For Al5SbAs4 (I-4m2), I want the biaxial strain in the (001) plane that puts the strain normal to the plane at −0.487 %, within 0.100 %. The runs use PET-MAD-S 1.6 in UPET. Runs were possible only at -1, -0.5, +0.5 and +1 %, so the answer is limited to these settings.

The run at +1 % comes first and gives −0.983 %.

The last result was too low. Since a crystal that is stretched in a plane usually gets thinner across it, the target lies toward +0.5 %, and that run gave −0.492 %. The run at +0.5 % gives −0.492 % and meets the target of −0.487 %, after two runs in all.